# Setting the volume per atom of NbVC (P3m1) by adjusting the biaxial strain in the (11-20) plane

At what biaxial strain in the (11-20) plane does NbVC (P3m1) reach a volume per atom of 12.803 Å³, to within 0.040 Å³? Calculations with MACE-MPA-0 in MACE 0.3.16 answer this. The runs are restricted to 0, +1.5, +3 and +4.5 %. No other settings can be used.

Starting at 0 %, the result is 12.587 Å³.

The value so far is too low. Since stretching a crystal usually gives it more volume, the next run moves to +3 %, which gives 13.045 Å³.

A straight line through the last two runs reaches the target at about +1.4 %. The nearest available setting is +1.5 %, which gives 12.812 Å³.

That is close enough to the target of 12.803 Å³, and the search stops after three runs.